Target: a mean nearest-neighbour distance of 2.696 Å for Si2SnPb5 (P3m1), with a tolerance of 0.005 Å. The setting to vary is the pressure, and the calculations use PET-MAD-S 1.6 in UPET. We can only run the calculations at 0, 1.5, 3 and 6 GPa.

The first run, at 0 GPa, gives 2.722 Å. The value so far is too high. Since pressure usually brings the atoms closer together, we move to 1.5 GPa, which gives 2.694 Å. That is within the tolerance, and the search ends after two runs.